What we want is the pressure at which HfO2 (P4_2/nmc) has a change in volume per atom of −6.1 %, give or take 0.3 %. To find it, we run r2SCAN calculations in VASP. Here the choice is fixed in advance: a run is possible at 5, 10, 15 and 20 GPa and at no other setting.

At 20 GPa, the first calculation comes out at −7.7 %. Look at where we started: an end of the range, and the value was already too low. Only one direction is left, so we go to 10 GPa, which gives −4.3 %.

Drawing a straight line through these two points, the target falls at roughly 15.3 GPa. We go to 15 GPa, the closest setting we can use, and get −6.1 %. Here the result is inside the tolerance, and the search is done after three runs.